For YSc4In3N8 (Pm), we search for the share of In replaced by Al that gives a band gap of 0.4 eV, within 0.1 eV. Each run uses PBEsol in Quantum ESPRESSO. The workflow accepts only 0, 33.3, 66.7 and 100 % as settings, so the answer has to come from this list.

Starting at 0 %, we obtain 1.1 eV. We begin at the edge of the range and get a value that is too high. This leaves one direction open, so we continue with 33.3 % and obtain 0.9 eV. The last step goes the right way but not far enough, so we continue to 66.7 %. It gives 0.7 eV. Since the last step helps but is too small, we go on to 100 % and obtain 0.4 eV. This meets the target of 0.4 eV within the tolerance, which ends the search after four runs.